The aim of this part of the work was to locate the biaxial strain in the (001) plane for which the volume per atom of HfSn3O8 (C2/m) equals 12.36 Å³ within a tolerance of 0.01 Å³. The calculations were carried out with PBEsol in VASP. Since runs are possible only at 0, +0.8, +1.6 and +2.4 %, the answer is restricted to these values.

We began at 0 %, where the calculation yields 12.27 Å³. It is known that stretching a crystal usually gives it more volume. As the current result was too low, this pointed to +0.8 % as the next setting, and the run there gave 12.33 Å³. Because the value moved towards the target but fell short, we went on to +2.4 %, where the calculation yields 12.46 Å³. The target therefore lies between the results at +0.8 % and +2.4 %, so the next calculation was made at +1.6 %, between the two. It gives 12.40 Å³. The search closed without success. Of the two adjacent settings +0.8 % and +1.6 %, whose results enclose the target of 12.36 Å³, +0.8 % comes nearer with 12.33 Å³, but still lies outside the tolerance, as does the other. Interpolating linearly between them gives about +1.14 % for the target.

A complete record of the runs discussed above is given in the table that follows, in the order of their execution.

| strain (%) | volume per atom (Å³) |
|---|---|
| 0 | 12.27 |
| 0.8 | 12.33 |
| 2.4 | 12.46 |
| 1.6 | 12.40 |